Finding the right biaxial strain in the (010) plane for a chosen density in VReMo2S8 (Pmm2)

At which biaxial strain in the (010) plane does the density of VReMo2S8 (Pmm2) reach 5.613 g/cm³, within 0.020 g/cm³? Calculations with PBE+D3(BJ) in VASP can answer this. Runs were possible at a fixed set of settings only. These were -2.4, -1.2, 0, +1.2 and +2.4 %.

At +2.4 %, the calculation gives 5.479 g/cm³.

The search tries 0 % next and gets 5.724 g/cm³. The reason for this choice is simple. The value was too low, and stretching a crystal usually lowers its density.

A linear estimate puts the target at roughly +1.1 %. We try +1.2 %, the nearest setting, and get 5.602 g/cm³.

The value is within the tolerance. No further runs are needed.